### Setting the uniaxial stress of GeTe (R3m) through the strain along [1-100] under uniaxial stress

We determine the strain along [1-100] under uniaxial stress for which the uniaxial stress of GeTe (R3m) comes to 0.307 GPa, within 0.060 GPa, by a sequence of calculations with r2SCAN in the unnamed code. At settings other than -1, -0.5, +0.5 and +1 %, no runs could be done.

The calculation at -1 % serves as a starting point and gives -0.669 GPa. The current result is too low, and more stretching needs more tensile stress. This fixes the side on which the next setting is chosen. At -0.5 % the calculation gives -0.335 GPa.

A linear estimate from the last two results places the target near +0.46 %. The run is made at +0.5 %, the closest available setting, and yields 0.319 GPa. The result therefore agrees with the target of 0.307 GPa within the tolerance, and no further run is needed.